Which of 11 crystals of two elements has a Debye temperature of 1224.3 K, within 30.0 K? The Debye temperature is calculated for one candidate at a time with PET-OMAD-S+D3(BJ) in UPET.

As a starting point, the table below gives the mean nearest-neighbour distance of each candidate, taken from earlier calculations.

```
candidate,structure,mean nearest-neighbour distance (Å)
InAs,wurtzite,2.61
LiBr,wurtzite,2.47
CdSe,zinc blende,2.61
SrS,rock salt,2.95
SrSe,rock salt,3.06
GaP,zinc blende,2.33
AlN,P6_3/mmc,1.90
AlN,zinc blende,1.88
AlN,rock salt,2.01
LiBr,zinc blende,2.47
AlP,zinc blende,2.35
```

For crystals of two elements, earlier results indicate that the Debye temperature is mostly lower when the mean nearest-neighbour distance is larger. The search makes use of this.

Starting with SrS, we obtain a Debye temperature of 334.6 K. With the result below the target, we continue with AlN (rock salt), whose mean nearest-neighbour distance is smaller at 2.01 Å. It gives 1222.7 K. This value agrees with the target of 1224.3 K within the tolerance, so this crystal is the one looked for.